The question was at which pressure the Fermi velocity of NbB2 (P6/mmm) reaches 8.34 ×10⁵ m/s, within 0.01 ×10⁵ m/s. I answered it with LDA calculations in Elk. For the geometries, I used structures relaxed with PBEsol. Runs are possible at 0, 2, 4, 6 and 8 GPa and at no setting in between.

At 4 GPa, the first result was 8.40 ×10⁵ m/s. Since the value was too high and a single run gives no direction, I tried 2 GPa next and got 8.35 ×10⁵ m/s. This lands close enough to the target of 8.34 ×10⁵ m/s, and the search ended after two runs.